Search over pressure for Al6AsP5 (P-4m2). Goal: band gap 1.288 eV ± 0.004 eV. Each run uses PBE+D3(BJ) in SIESTA. The available settings are limited to 0, 1, 2, 3 and 4 GPa.

The first run, at 0 GPa, gives 1.380 eV. Run one sat at the edge of the available settings and came out too high. With one side left to search, 1 GPa is next. Result: 1.357 eV. The last two runs, joined by a straight line, put the target near 4.0 GPa. The run at 4 GPa, the closest setting available, gives 1.290 eV. This meets the target of 1.288 eV within tolerance, so no further runs are needed.